Matching a wanted density of states near the Fermi level across films with (10-10) faces that contain cobalt

The question here is which of 10 films with (10-10) faces that contain cobalt has a density of states near the Fermi level of 0.961 states/eV per atom, within 0.030 states/eV per atom. The density of states near the Fermi level is calculated for one candidate at a time with PBE in VASP 6.6.1.

Each candidate's mean nearest-neighbour distance has been calculated before, and the table below summarizes these results.

| candidate | crystal structure | film | mean nearest-neighbour distance (Å) |
|---|---|---|---|
| Co(10-10) | hcp | 8.6 Å | 2.439 |
| CoRu(10-10) | P-3m1 | 9.2 Å | 2.481 |
| Co2Rh(10-10) | CdI2 type | 11.3 Å | 2.450 |
| Co4Rh(10-10) | – | 11 Å, Rh at the surface | 2.471 |
| Co4Ru(10-10) | – | 11 Å, Ru at the surface | 2.477 |
| CoIr(10-10) | NiAs type | 9.2 Å | 2.556 |
| FeCo4(10-10) | – | 11 Å, Fe at the surface | 2.460 |
| Al6Co2CuIr3(10-10) | P-3m1 | 7.3 Å | 2.477 |
| CoNi2Si6(10-10) | P-3m1 | 6.6 Å | 2.301 |
| CoAg(10-10) | R-3m | 6.3 Å | 2.524 |

Since, among films with (10-10) faces that contain cobalt, the density of states near the Fermi level has mostly been higher where the mean nearest-neighbour distance is larger, the workflow takes this into account when choosing the next candidate.

Beginning with Co4Rh(10-10), the workflow obtains a density of states near the Fermi level of 1.030 states/eV per atom. Since the result lies above the target, a crystal with a smaller mean nearest-neighbour distance is taken next: Co2Rh(10-10), at 2.450 Å, which gives 1.299 states/eV per atom. Contrary to the rule of thumb, Co2Rh(10-10) lands further from the target, so the mean nearest-neighbour distance cannot be the only factor. The search goes on. With the last result too high, Co(10-10) is chosen next for its smaller mean nearest-neighbour distance of 2.439 Å. Its calculation gives 0.981 states/eV per atom. With this value the crystal meets the requirement, and no further candidates need to be calculated.